To identify the share of Al replaced by Ga giving a band gap of 5.0 eV (tolerance 0.1 eV) for AlN (wurtzite), we performed DD-RSH-CAM calculations in the unnamed plane-wave code at several settings. The atomic positions and cell parameters used were those obtained from a previous r2SCAN relaxation. Runs are available at 0, 25, 50, 87.5 and 100 % and at no other settings.

We began at 0 %, which yields 6.5 eV.

Since the first run was made at an extreme setting and the value obtained was too high, the remaining settings all lie on one side. Of these, 50 % is the next, and it gives 5.1 eV. This lies within the tolerance, and the search ends here.